**Finding a crystal with a given minimum direct gap among crystals of three elements**

Which of 15 crystals of three elements has a minimum direct gap of 5.6 eV, within 0.2 eV? We calculated the minimum direct gap with mBJ in VASP, one candidate at a time. We took the structures from earlier relaxations with PBEsol.

For each candidate, the table gives the known mean atomic mass.

| candidate | mean atomic mass (u) |
|---|---|
| HfGeO4 (Cmmm) | 52.52 |
| In2AsP (P-4m2) | 83.88 |
| ZnHgSe2 (P3m1) | 105.98 |
| NbBiO4 (Cmmm) | 60.98 |
| WPbO5 (Pm) | 67.29 |
| Ta3SbO10 (Pmm2) | 58.90 |
| TiGe3O8 (C2/m) | 32.81 |
| ZrTiO4 (R-3m) | 33.85 |
| SnCO4 (C2) | 32.45 |
| LaAlO3 (P2_1/m) | 42.78 |
| LaLuO3 (R-3c) | 72.38 |
| LiGaO2 (P4_12_12) | 27.17 |
| Zn2SnO4 (Pbam) | 44.78 |
| YNbO4 (C2/c) | 40.97 |
| TiZnO3 (R3c) | 32.25 |

We guided the choice by a trend seen in earlier results for crystals of three elements. Those with a higher mean atomic mass mostly show a smaller minimum direct gap.

We began with ZnHgSe2, which gives 1.0 eV. The value is too low. The next candidate, LiGaO2, has a lower mean atomic mass of 27.17 u and gives 5.5 eV. Its value matches 5.6 eV within the tolerance, so this crystal is the one we looked for.